### Finding the biaxial strain in the (001) plane that gives Al2Os (I4/mmm) a target in-plane stress

We want the in-plane stress of Al2Os (I4/mmm) to come to 2.70 GPa, give or take 0.60 GPa, and we look for the biaxial strain in the (001) plane that does this. Each run is a PBE calculation in the unnamed plane-wave code. Keep in mind that runs are possible only at -1.6, -0.8, +0.8 and +1.6 %.

We begin with +1.6 %, which gives 5.64 GPa.

So far the result is too high. We know that more stretching needs more tensile stress, and this tells us which side to move to. The next setting is +0.8 %, and it gives 2.90 GPa. This matches the target of 2.70 GPa within the tolerance, so the search stops after two runs.